We want to find the biaxial strain in the (111) plane at which SrSi2 (P4_132) has a maximum zone-centre phonon frequency without LO shift of 420.80 cm⁻¹, within 2.00 cm⁻¹. To find it, we use calculations with PET-OMat-S, carried out in UPET. Calculations are available only at the following settings: -4.5, -3, -1.5 and 0 %.

At 0 %, the first calculation gives 405.01 cm⁻¹. Since the first run already sat at one end of the range of settings and its value was too low, the remaining candidates all lie on one side of it. Of these, -1.5 % comes next, and it gives 420.43 cm⁻¹. This is within the tolerance of the target, so the search ends here.